Which of 9 crystals that contain indium reaches a formation energy of -0.341 eV/atom, within 0.050 eV/atom? To answer this, the formation energy is computed with PBEsol in VASP for one candidate at a time. The mean atomic mass of every candidate is already known and is listed in the table below.

```
candidate       structure  mean atomic mass (u)
Sc2Al3InN6             Cm                    31
In4CuAg3S8             Pm                    69
In4Sb2AsP              Pm                   101
In4AsP3             P-4m2                    78
Mg2Zn4Ga3InO12         Pm                    38
Al2In3SbN4             Cm                    58
GaIn2TlSb4             Pm                   124
YSc2In2N5            C2/m                    48
La2Sc4GaInN8         Cmmm                    47
```

Among crystals that contain indium, earlier results show that those with a higher mean atomic mass mostly have a higher formation energy. This guides the choice of the next candidate.

The search starts with Sc2Al3InN6, and the calculation gives -1.245 eV/atom.

With the last result too low, In4AsP3 is chosen next for its higher mean atomic mass of 78 u. Its calculation gives -0.195 eV/atom.

The linear estimate from the last two results is a mean atomic mass of about 71 u. Among those left, In4CuAg3S8 lies closest (69 u) and gives -0.401 eV/atom.

The search finishes without success after three runs. The computed values, read together with the selection rule, narrow the expected mean atomic mass to the range from 69 u to 78 u, and no candidate that has not yet been run lies within it. The closest of the completed calculations was for In4CuAg3S8, which gave -0.401 eV/atom.